**Adjustment of biaxial strain in the (110) plane toward a set in-plane stress for FeNi (P4/nmm)**

At which biaxial strain in the (110) plane does the in-plane stress of FeNi (P4/nmm) come to -2.78 GPa, within 0.20 GPa? This was answered with PET-OMat-S calculations in UPET. Runs were possible only at -2, -1, +1 and +2 %.

The search started at -1 %, which gave -1.14 GPa. The last value came out too high. As more stretching needs more tensile stress, the appropriate side was clear, and -2 % produced -2.66 GPa. This was within the tolerance, and the search for -2.78 GPa ended after two runs.